Setting the mean nearest-neighbour distance of CoMoSi (half-Heusler) by varying the biaxial strain in the (001) plane

Which biaxial strain in the (001) plane gives CoMoSi (half-Heusler) a mean nearest-neighbour distance of 2.370 Å, allowing 0.001 Å? The answer comes from calculations with PBEsol, run in VASP 6.6.1. Runs can only be done at -3, -2, -1 and 0 %. Nothing in between is available.

We start at 0 % and obtain 2.377 Å. The value so far is too high. Since stretching a crystal usually moves its atoms apart, the next run moves to -2 %, which gives 2.362 Å. A straight line through the two latest runs crosses the target at about -0.9 %. The run at -1 %, nearest to this, gives 2.369 Å. That is close enough to the target of 2.370 Å, so the search stops here after three runs.